The question is at which strain along [110] under uniaxial stress the transverse strain of Na2LiAlH6 (Fm-3m) reaches 0.37 %, within 0.03 %. I answered it with PBEsol calculations in VASP 6.6.1. The set of possible settings is fixed: -2, -1, +1 and +2 %.

At +2 %, the first calculation gives −0.34 %. So far the value is too low. The next setting follows from the fact that a crystal that is stretched in one direction usually shrinks across it, which points to +1 %. Its result is −0.17 %. Drawing a straight line through the last two results gives roughly −2.2 %. The next run is at −2 %, the nearest available setting, and gives 0.36 %. That is within the tolerance, so the search stops here.